For SrNbO3 (cubic perovskite), the share of Sr replaced by Ba is sought that yields a mean nearest-neighbour distance of 2.181 Å, with a tolerance of 0.002 Å. Answers are obtained from PBEsol calculations carried out with Quantum ESPRESSO 7.5. In the present work, only the settings 0, 33.3, 66.7 and 100 % were accessible to calculation.

The search starts at 100 % and returns 2.208 Å. A result that is too high at the outermost setting leaves only one direction open. The subsequent run therefore used 66.7 %, for which the value was 2.195 Å. The straight line through the preceding two runs meets the target at roughly 31 %. At the nearest available setting, 33.3 %, the result is 2.180 Å. This falls within the tolerance, and the search is accordingly concluded.